### Search over pressure for a target lattice parameter c in NaTaN2 (R-3m)

At which pressure does the lattice parameter c of NaTaN2 (R-3m) come to 16.698 Å, within 0.030 Å? The question was answered with r2SCAN calculations carried out in VASP. Runs are available at 0, 2.5, 5, 7.5 and 10 GPa and at no other settings, which means the setting in question can only be one of these.

Starting at 10 GPa, the calculation gives 16.293 Å. It is known that pressure usually shortens the lattice parameters. With the current value too low, this pointed the search toward 7.5 GPa, and the run there gave 16.420 Å.

A linear estimate from the last two results places the target near 2.0 GPa. The closest setting available is 2.5 GPa, where the value is 16.708 Å. This satisfies the tolerance, and the search is complete.